The pressure at which YNiBi (half-Heusler) attains a given density

The question is at which pressure the density of YNiBi (half-Heusler) reaches 8.843 g/cm³, within 0.040 g/cm³. Calculations with r2SCAN in GPAW 26.7.0 answer it. No settings other than 0, 2, 4 and 8 GPa were accessible to the calculations.

The initial run at 4 GPa yields 9.210 g/cm³. It is known that pressure raises the density. As the current value is too high, the next run uses 2 GPa and gives 9.030 g/cm³. A linear estimate from the last two runs puts the target near -0.1 GPa. The closest setting available is 0 GPa, which gives 8.838 g/cm³. This falls within the tolerance, which concludes the search.

In order of execution, the runs are as follows.

```
pressure (GPa)  density (g/cm³)
4                         9.210
2                         9.030
0                         8.838
```